Aim: find the biaxial strain in the (001) plane at which TiB (Pnma) has a volume per atom of 10.59 Å³, within 0.03 Å³. Calculations with PBEsol in GPAW. Only the following settings are open for runs: -2, -1, 0, +1 and +2 %.

Initial setting 0 %. Result: 10.41 Å³.

With the value too low, +2 % is taken next, since stretching a crystal usually gives it more volume. Obtained: 10.75 Å³.

A linear estimate gives about +1.1 %. Run at +1 %, nearest possible: 10.58 Å³.

The target was 10.59 Å³, and this result is within tolerance. Done.

The table gives every run in order of execution.

```
strain (%)	volume per atom (Å³)
0	10.41
2	10.75
1	10.58
```